Find the biaxial strain in the (0001) plane for which the density of CaMn2Sb2 (P-3m1) equals 5.51 g/cm³, within 0.01 g/cm³. The calculations use PBEsol and run in VASP. The allowed settings are -2.4, -1.6, -0.8 and 0 %. We cannot run a calculation at any other setting.

Start with 0 %. The calculation returns 5.40 g/cm³. The value so far is too low. We know that stretching a crystal usually lowers its density. So the next setting is -0.8 %, on the side this points to. It gives 5.45 g/cm³. A linear estimate from the last two runs gives about -1.76 %. The nearest available setting is -1.6 %. There we get 5.49 g/cm³. The direction was right. The step was too small. A run at -2.4 % gives 5.54 g/cm³. No setting meets the tolerance. The target 5.51 g/cm³ falls between the results for -2.4 % and -1.6 %, which are neighbouring settings. The closer of the two is -1.6 %. It gives 5.49 g/cm³. A linear estimate puts the target at about -1.92 %.